Using PBEsol in CP2K, we calculate the minimum direct gap of 12 crystals of two elements one by one until a value of 1.534 eV, within 0.200 eV, turns up. The crystal structures had been relaxed with r2SCAN before these calculations. Here are the candidates with their known mean atomic masses:

```
candidate	structure	mean atomic mass (u)
ZnSe	P6_3mc	72.18
Sc2O3	Pbcn	27.58
La2O3	Pbcn	65.16
CuP2	P2_1/c	41.83
SiO2	P3_221	20.03
TiO2	P2_1/c	26.62
SiGe	Cm	50.36
SiC	R3m	20.05
HfO2	rutile	70.16
Cs2O	R-3m	93.94
CdTe	wurtzite	120.00
Si3N4	P6_3/m	20.04
```

For crystals of two elements, earlier results show that the minimum direct gap is mostly smaller where the mean atomic mass is higher. We let this guide the search. The calculation for SiO2, our first candidate, gives a minimum direct gap of 6.681 eV. The value is above the target. A higher mean atomic mass is therefore sought, and CdTe (120.00 u) is calculated next, giving 0.562 eV. Drawing a straight line through the two latest results gives a mean atomic mass of about 104.12 u. We take Cs2O, at 93.94 u the closest of those left, and get 1.492 eV. This is the crystal we were looking for, so the search ends here.